# The longitudinal speed of sound of crystals that contain strontium: finding a match to a target

Among 11 crystals that contain strontium, one with a longitudinal speed of sound of 4.0 km/s, within 0.1 km/s, is sought. Candidates are calculated one at a time with MACE-MPA-0 in MACE. The table lists the mean nearest-neighbour distance of each candidate from earlier calculations.

| candidate | mean nearest-neighbour distance (Å) |
|---|---|
| SrCrO4 (I4_1/amd) | 1.820 |
| BaSrLi8B4O12 (Cmmm) | 1.675 |
| Sr6GeSnO2 (Imm2) | 2.711 |
| SrSnO3 (cubic perovskite) | 2.225 |
| BaSrCuO3 (Pmmn) | 2.186 |
| Sr6GaN5 (P6_3/mcm) | 2.370 |
| KSrIn3P4 (P-43m) | 2.794 |
| NaSrTa2O6 (Cmmm) | 2.158 |
| SrCo2AsP (Pmmn) | 2.427 |
| SrTi2PbO6 (Fm-3m) | 2.144 |
| K5Sr2Sb3 (I4/mmm) | 3.546 |

Among crystals that contain strontium, a larger mean nearest-neighbour distance mostly goes with lower values of longitudinal speed of sound, according to earlier results. The search uses this.

The search starts with SrCo2AsP: 4.8 km/s. This is above the target. A candidate with a larger mean nearest-neighbour distance should help, and KSrIn3P4 has one, at 2.794 Å. Its result is 3.7 km/s. A linear estimate from the last two results points to a mean nearest-neighbour distance of about 2.694 Å. The nearest remaining candidate is Sr6GeSnO2, at 2.711 Å, which gives 4.4 km/s. After three runs, the search ends without a match. The mean nearest-neighbour distance sought lies between 2.711 Å and 2.794 Å, and none of the remaining candidates has a value there. The nearest was KSrIn3P4's, at 3.7 km/s.